We seek the biaxial strain in the (001) plane at which BiSbTe3 (Pmc2_1) has a band gap of 0.557 eV, within 0.004 eV. The calculations use r2SCAN+rVV10 in VASP 6.6.1. A separate relaxation with PBE+D3(BJ) gave the crystal structures. We can run the calculation at -0.8, 0, +0.8 and +1.6 %, and at no other setting.

A run at 0 % comes first. It returns 0.524 eV. The value lies below the target. The direction is not yet known. So we try +1.6 %, which gives 0.564 eV. Between 0 % and +1.6 %, the value passes the target. So we run at +0.8 %. This gives 0.555 eV. This is close enough. The search is complete after three runs. For exactly 0.557 eV, interpolation gives a setting of about +0.978 %.